# Sr3HfTi2O9 (P4/mmm): setting the mean nearest-neighbour distance by means of pressure

Calculations with MACE-MPA-0 in MACE 0.3.16 are carried out at several settings of pressure in order to determine where the mean nearest-neighbour distance of Sr3HfTi2O9 (P4/mmm) reaches 2.116 Å, within 0.001 Å. The set of admissible settings is restricted to 0, 2.5, 5 and 7.5 GPa.

Starting at 0 GPa, the value obtained is 2.142 Å. At this stage the result is too high. It is known that pressure usually brings the atoms closer together. The search therefore moves to 5 GPa, where the calculated value is 2.124 Å. The straight line through the two latest results crosses the target at about 7.2 GPa. Accordingly, the next run is made at 7.5 GPa, the closest available setting. It gives 2.116 Å. This value agrees with the target of 2.116 Å within the tolerance, so no further run is required.